For WS2 (R3m), I searched for the pressure that brings the volume per atom to 16.35 Å³ ± 0.01 Å³. All runs used PET-OMAD-S+D3(BJ) in UPET. In this setup, runs are possible only at 0, 0.5, 1 and 1.5 GPa.

I began with a run at 1 GPa, which gave 16.25 Å³. At this point the result is too low. I know that pressure lowers the volume per atom, so the next setting to try is 0.5 GPa. It gave 16.35 Å³. The result lies within the tolerance of the target, so no further runs are needed.